### A search through crystals that contain silicon for a given bulk modulus

Which of 10 crystals that contain silicon has a bulk modulus of 102.2 GPa, within 4.0 GPa? We calculate the bulk modulus for one candidate at a time. Each run uses PET-OMat-S in UPET 0.3.1.

We start from known values. The table shows the volume per atom of each candidate, taken from earlier calculations.

| candidate | volume per atom (Å³) |
|---|---|
| ZrHfSi2 (P2_1/m) | 17.44 |
| MnCrFe8Si2B4 (I4/m) | 9.77 |
| HfTiSi2Ge2 (C2) | 16.19 |
| Ni3PdSiGe3 (Pm) | 14.03 |
| BaSrCd4Si4 (Cm) | 23.98 |
| NbPd2MoSi2 (Pmn2_1) | 14.88 |
| Hf4Si4P2ICl (I4mm) | 18.17 |
| WMoSi4 (Pmmn) | 13.63 |
| SiC (P6_3mc) | 10.49 |
| CoNiPdPtSi8 (R3m) | 14.62 |

The choice is guided by earlier results for crystals that contain silicon. In those, the volume per atom and the bulk modulus mostly move in opposite directions. A larger volume per atom therefore points to a lower bulk modulus.

MnCrFe8Si2B4 is calculated first. Its bulk modulus is 192.3 GPa.

The last result is too high. We therefore try HfTiSi2Ge2, whose volume per atom of 16.19 Å³ is larger. This gives 121.8 GPa.

A linear estimate from the last two results points to a volume per atom near 17.97 Å³. The closest remaining candidate is Hf4Si4P2ICl (18.17 Å³). The result is 102.4 GPa.

The tolerance is met. We have found the crystal we were looking for.